**Target minimum direct gap for MgGeO3 (Cmcm): search over biaxial strain in the (010) plane**

Using SIESTA with vdW-DF-cx, we vary the biaxial strain in the (010) plane for MgGeO3 (Cmcm) until its minimum direct gap comes to 2.12 eV, within 0.03 eV. Calculations can be done at -2, -1, 0, +1 and +2 % only, which sets the resolution of the answer.

At 0 %, the first result is 2.30 eV. Too high, but a single run does not tell us the direction. At +1 % the result is 2.14 eV. The result is close enough to 2.12 eV, and no further runs are needed.